Question: which of 13 crystals that contain tellurium reaches a Debye temperature of 240.7 K, to within 4.0 K? Candidates are run one after another with MACE-MPA-0 in MACE 0.3.16. Earlier calculations give the volume per atom of each candidate, listed below.

```json
[
  {"candidate": "Zn5TeSe2S2", "structure": "Imm2", "volume per atom (Å³)": 23.4},
  {"candidate": "Zn3Be3Te4Se2", "structure": "P1", "volume per atom (Å³)": 24.2},
  {"candidate": "Cs2K3AgTeO2", "structure": "P-4m2", "volume per atom (Å³)": 35.1},
  {"candidate": "ZnCuTe2", "structure": "P4/mmm", "volume per atom (Å³)": 22.2},
  {"candidate": "Mg6TeSe3S2", "structure": "Pm", "volume per atom (Å³)": 27.0},
  {"candidate": "GaInTe2", "structure": "P4/mmm", "volume per atom (Å³)": 28.5},
  {"candidate": "Mg4TeO7", "structure": "F-43m", "volume per atom (Å³)": 13.7},
  {"candidate": "Zn4Te2SeS", "structure": "Pmm2", "volume per atom (Å³)": 25.8},
  {"candidate": "Cd4TeSeS2", "structure": "C2/m", "volume per atom (Å³)": 23.5},
  {"candidate": "TaTeO", "structure": "Cmmm", "volume per atom (Å³)": 18.8},
  {"candidate": "Ba2Te3", "structure": "I4_1md", "volume per atom (Å³)": 40.3},
  {"candidate": "MnCoTeSe", "structure": "P3m1", "volume per atom (Å³)": 18.7},
  {"candidate": "Zn3TeO2", "structure": "Cmc2_1", "volume per atom (Å³)": 16.3}
]
```

Since earlier results for crystals that contain tellurium show a larger volume per atom mostly going with a lower Debye temperature, the search follows that pattern when choosing candidates.

The first candidate is Ba2Te3, with a Debye temperature of 145.5 K. Too low. We move to a smaller volume per atom and try GaInTe2 (28.5 Å³), which gives 188.1 K. A linear estimate from the last two results points to a volume per atom of about 13.9 Å³. The closest remaining candidate is Mg4TeO7, at 13.7 Å³, and it gives 476.8 K. From the last two results, a straight line suggests a volume per atom of roughly 25.8 Å³. We try Zn4Te2SeS (25.8 Å³), the nearest remaining, and get 240.6 K. This is the crystal the search was after, found after four runs.